Matching a wanted shear modulus among crystals of space group Pm-3m

The search covers 10 crystals of space group Pm-3m. The goal is a shear modulus of 29 GPa, within 4 GPa. One by one, candidates get a PET-OMat-S calculation in UPET. For each candidate, the mean nearest-neighbour distance comes from earlier calculations. They are listed here.

| candidate | mean nearest-neighbour distance (Å) |
|---|---|
| MnCd3O4 | 2.3622 |
| InFe3C | 2.0850 |
| TiTa3Si4 | 2.5703 |
| Mg3ZnO4 | 2.1391 |
| GaFe3C | 2.0244 |
| Ta3NbC4 | 2.2423 |
| CdSn3S4 | 2.8855 |
| AlFe3C | 2.0221 |
| GaFe3N | 2.0124 |
| Mg3NCl3 | 2.4647 |

A rule of thumb guides the next pick. In earlier results for crystals of space group Pm-3m, those with a larger mean nearest-neighbour distance mostly have a lower shear modulus.

1. First up is Mg3ZnO4, with a shear modulus of 102 GPa.
2. The result is above the target. We turn to a crystal with a larger mean nearest-neighbour distance: TiTa3Si4, at 2.5703 Å. Its result is 42 GPa.
3. Too high. CdSn3S4 has a larger mean nearest-neighbour distance, namely 2.8855 Å, so it comes next. It gives 27 GPa.

That matches the target of 29 GPa. The search ends here, after three runs.